The target is an in-plane stress of -0.52 GPa for In2TeS (Fmmm), within 0.05 GPa, and the setting to find is the biaxial strain in the (001) plane. The runs used MACE-MPA-0 in MACE 0.3.16. Settings other than -1, -0.5, +0.5 and +1 % cannot be run.

Starting at +1 % gives 0.50 GPa. The value so far is too high. Since more stretching needs more tensile stress, the next run was -0.5 %, which gave -0.27 GPa.

From a straight line through the last two points, the target falls at about -0.99 %. At -1 %, the nearest setting, the result is -0.54 GPa. The result is within the tolerance. The search is finished after three runs.